At what strain along [100] under uniaxial stress does the uniaxial stress of Mg5Cd3S8 (P222) come to 0.29 GPa, within a tolerance of 0.03 GPa? Calculations with PET-OMAD-S in UPET 0.3.1 are used to find out. Calculations for this entry are available only at -1, -0.5, +0.5 and +1 %.

Starting at -0.5 %, the calculation gives -0.11 GPa.

Given that more stretching needs more tensile stress, a result that is too low calls for a move toward +1 %. The run there gives 0.30 GPa.

This meets the target of 0.29 GPa within the tolerance, and the search is complete.

By interpolation, a setting of about +0.963 % would give exactly 0.29 GPa.